At which biaxial strain in the (001) plane does the volume per atom of BaCuRuAs2 (I-4m2) reach 21.62 Å³, within 0.01 Å³? Calculations with r2SCAN in VASP are used to find out. Runs can be performed at 0, +0.5, +1 and +1.5 % and at no other settings.

Starting at +0.5 %, the calculation returns 21.45 Å³.

The current result is too low, and stretching a crystal usually gives it more volume. This points to +1.5 % as the next setting. The run there gives 21.62 Å³.

This meets the tolerance. The search is complete.